Out of 12 films that contain indium, one with an ionisation energy of 4.35 eV is wanted, within 0.06 eV. The ionisation energy of each candidate is calculated separately, with PW91 in SIESTA. Structural relaxation was done in advance with PBE, and these calculations start from the relaxed structures.

Earlier calculations give the band gap of each candidate, as listed below.

```
candidate             crystal structure                     film  band gap (eV)
InBPN(11-20)                       P3m1                   10.1 Å           0.35
AlInCdO4(11-20)                     R3m                    6.7 Å           1.24
Al5Ga5In5Sb6As9(010)                  –  10 Å, Sb at the surface           0.35
GaInN2(11-20)                       R3m                    6.8 Å           0.86
InBi(110)                   zinc blende                    9.7 Å           0.23
Sc3Al2InN6(11-20)                     –   9 Å, In at the surface           0.48
YScInN3(010)                       Imm2                    9.5 Å           1.24
AlInSbAs(11-20)                     R3m                    4.4 Å           1.59
InAs(110)                   zinc blende                    6.5 Å           0.59
ScAlInN3(11-20)                    P3m1                    9.4 Å           0.40
AlGaInAs3(010)                        –  10 Å, As at the surface           0.88
GaInP2(11-20)                       R3m                    6.1 Å           0.63
```

For films that contain indium, earlier results indicate that the ionisation energy is mostly higher where the band gap is larger. The choice of candidates follows this trend.

The first candidate is AlInCdO4(11-20), and its ionisation energy comes out at 6.05 eV.

This is too high, so the next candidate has a smaller band gap: InBi(110), whose band gap is 0.23 eV. It gives 4.02 eV.

A straight line through the last two results puts the target at a band gap of about 0.39 eV. Of the candidates left, ScAlInN3(11-20) comes nearest, at 0.40 eV, and it gives 4.38 eV.

This crystal meets the requirement, and the search ends here.